# Finding the biaxial strain in the (0001) plane that gives HfSeS (P3m1) a chosen volume per atom

We want the biaxial strain in the (0001) plane that brings the volume per atom of HfSeS (P3m1) to 21.465 Å³, to within 0.070 Å³. Calculations with PBE+D3(BJ) in VASP 6.6.1 are used to find it. Runs are limited to -3.6, -2.4, -1.2 and 0 %, and no other setting can be chosen.

We start at 0 % and obtain 22.859 Å³. The current value is too high. Since stretching a crystal usually gives it more volume, the next setting has to lie on the side that corrects this, which is -1.2 %. It gives 22.414 Å³. Drawing a straight line through the last two results, we expect the target near -3.8 %. We run the closest available setting, -3.6 %, and get 21.506 Å³. Since this is close enough to 21.465 Å³, within the tolerance, no further runs are needed. The search took three runs in total.